The aim is to identify which of 13 crystals of two elements has a minimum optical phonon frequency of 75 cm⁻¹ within 8 cm⁻¹. Candidates are calculated one after another with PBE+D3 in SIESTA. The following table lists the mean nearest-neighbour distance of every candidate, as known from earlier calculations.

```
candidate  structure  mean nearest-neighbour distance (Å)
GeO2          rutile                                1.914
BaO2          I4/mmm                                1.907
MgF2          rutile                                2.015
ZnO         wurtzite                                1.996
BP          wurtzite                                1.970
HgTe          P3_221                                2.798
ZnSe          P6_222                                2.515
InTe        P6_3/mmc                                2.843
Ga2S3             Cc                                2.277
Lu2O3          P-3m1                                2.231
InSe        P6_3/mmc                                2.688
AlN         wurtzite                                1.897
ZnTe          P6_222                                2.699
```

For crystals of two elements, it is known from earlier results that a larger mean nearest-neighbour distance is mostly accompanied by a lower minimum optical phonon frequency. This trend is used to select the next candidate.

1. A first calculation is made for ZnO, yielding 116 cm⁻¹.
2. A larger mean nearest-neighbour distance is sought in the next candidate because the last result lies above the target. This leads to Lu2O3, with 2.231 Å, which gives 99 cm⁻¹.
3. Drawing a straight line through the last two points, the target should sit near a mean nearest-neighbour distance of 2.563 Å. ZnSe is nearest among those left, with 2.515 Å, and comes out at 58 cm⁻¹.
4. A smaller mean nearest-neighbour distance is sought in the next candidate because the last result lies below the target. This leads to Ga2S3, with 2.277 Å, which gives 71 cm⁻¹.

This crystal is therefore accepted as the one looked for, and the search is concluded.